At which strain along [001] under uniaxial stress does the band gap of Si3GeO8 (C2/m) come to 4.094 eV within 0.004 eV? This was determined from a series of LDA calculations performed with VASP. Runs are available at -1, 0, +1 and +2 % and at no other settings.

A calculation at −1 % gives a value of 4.162 eV. Since the first run was made at an extreme setting and the value obtained was too high, the remaining settings all lie on one side. Of these, 0 % is the next, and it gives 4.123 eV. A linear estimate based on the last two points places the target near +0.7 %. We therefore ran at +1 %, the closest setting available, and obtained 4.096 eV. As this falls within the tolerance, the search stops, having taken three runs in total.

For completeness, the calculations are collected in the following table in chronological order.

| strain (%) | band gap (eV) |
|---|---|
| −1 | 4.162 |
| 0 | 4.123 |
| 1 | 4.096 |